Tuning the band gap of W2SeS3 (single layer) by biaxial strain in its plane

For W2SeS3 (single layer), we look for the biaxial strain in its plane that brings the band gap to 1.663 eV, allowing a tolerance of 0.030 eV. Each run is a calculation with PBE in VASP. We should keep in mind that runs can only be made at the following settings: 0, +0.75, +1.5 and +3 %.

The first calculation is done at 0 %. It gives 1.737 eV.

With the first run at one end of the range and its value too high, there is only one direction left to search. +0.75 % comes next and yields 1.643 eV.

This is within the tolerance, and the search is complete after two runs.

Between the runs, by interpolation, precisely 1.663 eV corresponds to about +0.590 %.